**Which of the crystals of space group P4_2/nmc reaches a given maximum zone-centre phonon frequency without LO shift**

Among 9 crystals of space group P4_2/nmc, the search looks for one with a maximum zone-centre phonon frequency without LO shift of 677 cm⁻¹ (within 20 cm⁻¹). Each candidate is calculated separately with PET-MAD-S 1.6+D3(BJ) in UPET 0.3.1. The following table shows the mean atomic mass of all candidates, known in advance.

| candidate | mean atomic mass (u) |
|---|---|
| ZrO2 | 41.1 |
| HfO2 | 70.2 |
| HgBr2 | 120.1 |
| SnS2 | 60.9 |
| SnO2 | 50.2 |
| GeS2 | 45.6 |
| PbS2 | 90.4 |
| TiO2 | 26.6 |
| SiS2 | 30.7 |

Within crystals of space group P4_2/nmc, previous results show an opposite trend between the two properties: as the mean atomic mass increases, the maximum zone-centre phonon frequency without LO shift mostly decreases. The next candidate is chosen with this in mind.

PbS2 is calculated first, with a result of 308 cm⁻¹. Too low, so the next choice is ZrO2, whose mean atomic mass is lower (41.1 u). The result is 653 cm⁻¹. Drawing a straight line through the last two points gives a mean atomic mass of roughly 37.7 u for the target, and the nearest remaining candidate, SiS2 (30.7 u), yields 643 cm⁻¹. The result for SiS2 moved away from the target, against the rule of thumb. So the mean atomic mass is not all that counts, and the search continues. To bring the result up, the search picks a crystal with a lower mean atomic mass: TiO2 (26.6 u). It gives 673 cm⁻¹. This is the crystal that was looked for, found after four runs.